Using UPET with PET-OMAD-S, the Young's modulus is calculated for candidates from 10 crystals that contain yttrium, one at a time, until one reaches 313 GPa within 7 GPa.

The candidates and their volume per atom, as obtained in earlier calculations, are tabulated below.

| candidate | volume per atom (Å³) |
|---|---|
| YScInN3 (Cmcm) | 12.74 |
| Y2ZnHg (Heusler) | 23.35 |
| LaYRu6B4 (P6/mmm) | 13.09 |
| Y2VAsO8 (I-4m2) | 13.17 |
| YScN2 (I4_1/amd) | 12.77 |
| YAl3N4 (Pm-3m) | 10.28 |
| YCuO2 (P6_3/mmc) | 15.05 |
| Y3Al3In2N8 (Cm) | 11.69 |
| YSc3Al3In2N9 (P31m) | 10.83 |
| Y6ScGaN8 (R-3m) | 13.26 |

The choice is guided by earlier results for crystals that contain yttrium, in which a larger volume per atom usually accompanies a lower Young's modulus.

Y2ZnHg is taken first, and its Young's modulus is 75 GPa. This is too low, so a crystal with a smaller volume per atom comes next: Y6ScGaN8, whose volume per atom is 13.26 Å³. It gives 229 GPa. Since the result is below the target, YAl3N4 is chosen next for its smaller volume per atom of 10.28 Å³. Its result is 382 GPa. Linear estimate from the last two results: volume per atom about 11.62 Å³. Closest remaining candidate: Y3Al3In2N8, at 11.69 Å³. Result: 231 GPa. A straight line through the two most recent results gives an estimated volume per atom of 10.92 Å³ for the target. YSc3Al3In2N9, whose volume per atom of 10.83 Å³ is the nearest available, gives 310 GPa. With this the search is complete after five runs: this is the crystal required.